# Which of the crystals of space group I4/mcm reaches a given Young's modulus

The runs below search 8 crystals of space group I4/mcm for one whose Young's modulus is 28.9 GPa, allowing 7.0 GPa either way. Each run covers one candidate and uses r2SCAN in VASP. Previous calculations provide the mean nearest-neighbour distance of each candidate. They are summarised in the table below.

| candidate | mean nearest-neighbour distance (Å) |
|---|---|
| InTlTe2 | 3.03 |
| InTlSe2 | 2.83 |
| RuSn2 | 2.79 |
| Hf2Co | 2.67 |
| RuGe2 | 2.55 |
| InTlS2 | 2.71 |
| Ta2Co | 2.56 |
| Al2Cu | 2.50 |

Among crystals of space group I4/mcm, earlier results suggest that the Young's modulus mostly falls as the mean nearest-neighbour distance rises. The search uses this to choose the next candidate.

1. The search begins with Al2Cu, which gives 116.6 GPa.
2. To bring the result down, the search picks a crystal with a larger mean nearest-neighbour distance: InTlS2 (2.71 Å). It gives 37.3 GPa.
3. Too high, so the next choice is RuSn2, whose mean nearest-neighbour distance is larger (2.79 Å). The result is 175.2 GPa.
4. The result for RuSn2 moved away from the target, against the rule of thumb. So the mean nearest-neighbour distance is not all that counts, and the search continues. To bring the result down, the search picks a crystal with a larger mean nearest-neighbour distance: InTlTe2 (3.03 Å). It gives 32.9 GPa.

It matches the target of 28.9 GPa, so the search ends here.